Screening crystals of space group Cmce for a wanted value of the volume per atom

The volume per atom is to be calculated with SevenNet-0 in SevenNet 0.13.0, one crystal at a time, until one of 11 crystals of space group Cmce is found with a value of 24.24 Å³, within 0.50 Å³.

For every candidate, the mean atomic mass is known in advance:

| candidate | mean atomic mass (u) |
|---|---|
| LaTeO | 94.2 |
| LaSO | 62.3 |
| NiGe2 | 68.0 |
| Mg2RuO4 | 30.5 |
| Ag2Te | 114.4 |
| CoSi2 | 38.4 |
| BaSiN2 | 48.4 |
| YTeO | 77.5 |
| Sn | 118.7 |
| Ca2RuO4 | 35.0 |
| InCu3O2 | 56.2 |

For crystals of space group Cmce, earlier results suggest that the mean atomic mass and the volume per atom mostly rise together. Candidates with a higher mean atomic mass are therefore expected to have a larger volume per atom. The first run is for YTeO and gives 21.16 Å³. Since the value is too low, the next crystal should have a higher mean atomic mass. The choice is LaTeO, at 94.2 u, and it yields 23.95 Å³. The deviation is within the tolerance. The crystal sought has therefore been found after two runs.